Calculations with LDA+SOC in GPAW determine which biaxial strain in the (001) plane brings the Fermi velocity of Hf2Cu (I4/mmm) to 4.00 ×10⁵ m/s, within 0.02 ×10⁵ m/s. The geometries had been relaxed with r2SCAN before the present calculations. Only the settings -1.6, -0.8, 0, +0.8 and +1.6 % are accessible to the calculations.

At 0 %, the first calculation yields 3.83 ×10⁵ m/s. The result falls short of the target, and one run gives no direction. The second run, at −0.8 %, yields 3.94 ×10⁵ m/s. A straight line through the two latest results gives about −1.24 %. The nearest setting that can be used is −1.6 %. It gives 4.04 ×10⁵ m/s. The search stops here without success. 4.00 ×10⁵ m/s falls between the results for −1.6 % and −0.8 %, which are adjacent settings, and neither comes within the tolerance. The nearest value, 4.04 ×10⁵ m/s, belongs to −1.6 %. Interpolating linearly gives about −1.28 % for the target.